The question was which biaxial strain in the (001) plane brings the density of BaTiO3 (Amm2) to 5.89 g/cm³, give or take 0.02 g/cm³. I answered it with PBE runs in GPAW. Keep in mind that the settings are limited to -2.4, -1.2, 0, +1.2 and +2.4 %.

The starting point was 0 %, which gave 5.75 g/cm³. The value so far is too low. We know that stretching a crystal usually lowers its density. So I tried -2.4 % next. It gives 5.95 g/cm³. Drawing a straight line through the last two points gives about -1.7 %. The closest I could run was -1.2 %, which gave 5.85 g/cm³. -2.4 % and -1.2 % are neighbours among the settings. The target of 5.89 g/cm³ lies between their results, but neither is within the tolerance. The closest is -1.2 %, with 5.85 g/cm³. A straight line between the two reaches the target at about -1.7 %.